### Search among crystals that contain phosphorus for a target transverse speed of sound

Among 12 crystals that contain phosphorus, one with a transverse speed of sound of 2.4 km/s, within 0.1 km/s, was sought. Candidates were calculated one after another with r2SCAN in VASP. For reference, the candidates' mean nearest-neighbour distances from earlier calculations were as follows.

| candidate | mean nearest-neighbour distance (Å) |
|---|---|
| In3SbP2 (P3m1) | 2.5988 |
| Ag6AsPSe8 (Pm) | 2.4122 |
| Al3As2P (I-4m2) | 2.4193 |
| Ga3SbAsP (P3m1) | 2.4439 |
| AlInAsP (P3m1) | 2.4376 |
| AlInSbP (P3m1) | 2.4961 |
| AlInBiP (P3m1) | 2.5163 |
| Ga4AsP3 (I-42m) | 2.3700 |
| Al4AsP3 (Pm) | 2.3781 |
| Al4SbAs2P (P-42m) | 2.4545 |
| Ga3SbAsP (Cm) | 2.4288 |
| Al3AsPN (P3m1) | 2.1504 |

The choice of candidates followed a trend seen in earlier results for crystals that contain phosphorus: where the mean nearest-neighbour distance was larger, the transverse speed of sound was mostly lower.

The first candidate was Al4AsP3, with a calculated transverse speed of sound of 4.2 km/s. Since the value exceeded the target, In3SbP2 was chosen for its larger mean nearest-neighbour distance of 2.5988 Å. Its result was 2.4 km/s. It matched 2.4 km/s within the tolerance, which identified it as the crystal looked for. The search took two runs.